For Al2PN (R3m), the aim is an in-plane stress of 4.518 GPa, within 0.400 GPa. The question is what biaxial strain in the (0001) plane gets there, and PBE+D3(BJ) calculations in CP2K answer it. Runs are possible at -2, -1, +1 and +2 %, and at no other settings.

A first calculation is made at +1 %. It returns 2.354 GPa. It is well established that more stretching needs more tensile stress. Given that the current value is too low, +2 % is the natural next choice, and it yields 4.484 GPa. This lands close enough to the target of 4.518 GPa, and the search stops there.